Calculations with GLLB-SC in GPAW 26.7.0 are used to determine the shear strain between [110] and [001] at which MgS (rock salt) has a minimum direct gap of 6.23 eV, within 0.02 eV. The geometries come from an earlier relaxation with PBEsol. Because the runs were restricted to 0, +1.5, +3 and +4.5 %, intermediate settings are not considered here.

For the first run, at 0 %, the value obtained is 6.34 eV. Because the opening run at the extreme end of the range already produced a value above the target, the search could move in one direction only. At +3 % the result was 6.12 eV. Drawing a straight line through the two most recent results puts the target near +1.5 %. The closest setting that can be used, +1.5 %, yields 6.23 eV. In total three runs were needed, as this result falls within the tolerance.